The question is which of 11 crystals that contain silicon has a shear modulus of 117.2 GPa, within 3.0 GPa. The shear modulus is calculated with PET-OMat-S in UPET, for one candidate at a time.

Below, the volume per atom of each candidate is given. All values stem from earlier calculations.

| candidate | structure | volume per atom (Å³) |
|---|---|---|
| HfMn3Fe3SiGe5 | P2 | 13.7 |
| Si7Ge4Sn3 | Cm | 24.3 |
| Si5Sn3 | Amm2 | 25.7 |
| HfSi3Ge2C2 | R3m | 15.2 |
| ThCr2Si2 | I4/mmm | 17.2 |
| MoSiN2 | P3m1 | 10.6 |
| Si3Ge2SnPb2C4 | P1 | 17.7 |
| Ni3Si2Ge | P2_1/m | 12.1 |
| ZrHfCo4Si4 | Cmmm | 13.5 |
| Co3NiSi2 | P2_1/m | 10.7 |
| WSi2GeO8 | Pmmm | 9.7 |

Among crystals that contain silicon, the volume per atom and the shear modulus mostly move in opposite directions. So a larger volume per atom points to a lower shear modulus. This guides the next choice.

The search starts with Co3NiSi2. It gives 99.0 GPa.

The value is too low. So the search moves to a smaller volume per atom. The next candidate is WSi2GeO8 (9.7 Å³), which gives 116.5 GPa.

This is the crystal that was looked for. The search ends here.